For In2SiGeO7 (Cm), we search for the biaxial strain in the (010) plane that brings the in-plane stress to 2.20 GPa, allowing a deviation of 0.40 GPa. All runs use SevenNet-l3i5 in SevenNet. Only the following settings are available for runs: -2.4, -1.2, +1.2 and +2.4 %.

We begin at +2.4 % and obtain 4.58 GPa.
Here more stretching needs more tensile stress. With the value so far too high, that places the next run at +1.2 %, and the result there is 2.25 GPa.
Since this is within the tolerance, the search is finished after two runs.